At what share of In replaced by Al would the formation energy of YSc4In3N8 (Pm) reach −1.385 eV/atom, within 0.020 eV/atom? Calculations with PBE in CP2K were used to find out. Only a fixed set of settings was available for the simulations: 0, 33.3, 66.7 and 100 %.

Starting at 33.3 %, the calculation returned −1.208 eV/atom. Too high, and with only one point the direction was unknown. A second run at 0 % gave −1.059 eV/atom. Fitting a straight line to the last two runs gave an estimate of about 73 %. The closest available setting was 66.7 %, and it yielded −1.373 eV/atom. With that, the target of −1.385 eV/atom was met, and the search stopped.

The table below lists every run described above, in the order in which it was made.

```
share replaced (%)  formation energy (eV/atom)
33.3                                    −1.208
0                                       −1.059
66.7                                    −1.373
```